The question here is at which biaxial strain in the (0001) plane the mean nearest-neighbour distance of Ru4Si3Ge (R3) reaches 2.367 Å, to within 0.002 Å. We answer it with r2SCAN calculations in GPAW 26.7.0. The runs are restricted to -4.5, -3, -1.5 and 0 %. No other settings can be used.

We start at -1.5 %, which gives 2.391 Å.

The value so far is too high. Since stretching a crystal usually moves its atoms apart, the next run moves to -3 %, which gives 2.379 Å.

From a straight line through the last two runs, the target should lie near -4.5 %. A run at -4.5 %, the nearest setting on offer, gives 2.368 Å.

This meets the target of 2.367 Å within the tolerance, so no further runs are needed.